The aim is to find which of 12 crystals that contain oxygen has a minimum direct gap of 3.12 eV, to within 0.20 eV. The minimum direct gap is calculated with AM05 in Quantum ESPRESSO 7.5, one candidate at a time. The geometries were taken from an earlier relaxation with PBEsol. Each candidate is listed below together with its mean atomic mass, which is already known.

```
candidate           mean atomic mass (u)
CsLaMoO5 (P4/nmm)                  55.97
Bi4PIO4 (C2/m)                    105.78
MgZnAl4O8 (F-43m)                  23.26
MgZnO2 (Pm)                        30.42
TiFe2PbO6 (R3)                     46.28
ZrO2 (fluorite)                    41.07
Si2GeO6 (C222)                     24.98
Y3AlO6 (R3)                        38.97
LiCu7O4 (C2/m)                     42.98
TiGeO4 (Pmn2_1)                    30.75
La2ScAlO6 (P4/mmm)                 44.58
Ba2TaBiO6 (Pmm2)                   76.06
```

Among crystals that contain oxygen, a higher mean atomic mass has mostly gone with a smaller minimum direct gap in earlier results, and the choice of candidates is guided by this.

The first candidate is Ba2TaBiO6, with a minimum direct gap of 2.32 eV. Too low, so the search moves to a lower mean atomic mass. CsLaMoO5, at 55.97 u, yields 3.16 eV. The search ends with CsLaMoO5, whose value of 3.16 eV meets the target of 3.12 eV.